Calculations (PBE, CP2K 2026.2) are used to find at which biaxial strain in the (001) plane the band gap of Sc2AlN3 (Immm) equals 0.427 eV, to within 0.005 eV. The calculations used structures previously relaxed with r2SCAN. Calculations can be carried out at -0.5, 0, +0.5 and +1 % and at no other settings.

A first run at 0 % gives 0.464 eV.

Too high, but one run does not show which way to go. At -0.5 %, 0.428 eV is obtained. This meets the target of 0.427 eV within the tolerance. No further runs were made.